# Identifying a crystal with a specified bulk modulus among crystals that contain copper

This section searches 11 crystals that contain copper for a bulk modulus of 160 GPa, with a tolerance of 1 GPa. The bulk modulus of each candidate is computed in turn with LAMMPS 22 Jul 2025 at the EAM level.

For each candidate, the volume per atom is already known from earlier calculations and is shown in the table.

```
candidate    structure  volume per atom (Å³)
CoNiCuPt          P4mm                 11.96
CoNiCu            C2/m                 11.26
Co3NiCu4            Pm                 11.41
Cu3Ag       Cu3Au type                 13.27
Co2CuAg           P4mm                 13.10
Co3NiCu5Pt        P4mm                 11.68
Co9Cu             Amm2                 11.19
Co2NiCu           R-3m                 11.23
Al2NiCuPt         P3m1                 14.64
Al3Cu4            C2/m                 12.81
CoNiCu2          I-4m2                 11.38
```

The choice was guided by earlier results for crystals that contain copper, in which a larger volume per atom mostly comes with a lower bulk modulus. Al2NiCuPt is calculated first. Its bulk modulus is 109 GPa. The value is below the target, and Co3NiCu4, with a smaller volume per atom of 11.41 Å³, is tried next. It gives 142 GPa. The result is too low, so a crystal with a smaller volume per atom is chosen next: Co9Cu, with 11.19 Å³. It gives 182 GPa. A straight line through the last two results puts the target at a volume per atom of about 11.31 Å³. Of the candidates left, CoNiCu comes nearest, with 11.26 Å³, and it gives 155 GPa. Because the result is too low, Co2NiCu is calculated next, as its volume per atom of 11.23 Å³ is smaller. It gives 161 GPa. With this result the search is complete: this crystal is the one required.